To find where the band gap of W2SeS3 (Cm) equals 0.94 eV within 0.02 eV, we vary the biaxial strain in the (100) plane and calculate each setting with r2SCAN+rVV10 in VASP. The calculations start from structures relaxed with r2SCAN+D3(BJ). We compute this quantity only at -1.2, 0, +1.2 and +2.4 %.

The search begins at 0 %, which yields 1.09 eV.

This is too high, and a single run does not show which way to go, so we add a second run at +1.2 %, which gives 0.94 eV.

This run satisfies the tolerance and completes the search.